The question is which biaxial strain in the (0001) plane gives Zn2SeS (P3m1) a volume per atom of 21.686 Å³, with a tolerance of 0.020 Å³. Stillinger-Weber calculations in LAMMPS 22 Jul 2025 settle it. Only the settings -0.5, 0, +0.5 and +1 % are available for calculation, and no values in between can be run.

Starting at -0.5 %, the result is 21.294 Å³.

It is known that stretching a crystal usually gives it more volume. Because the current value is too low, the next run used +0.5 % and obtained 21.552 Å³.

A linear estimate puts the target at roughly +1.02 %, so the next run is at +1 %, the closest setting. It gives 21.683 Å³.

That meets the target: at +1 %, the result is 21.683 Å³, after three runs.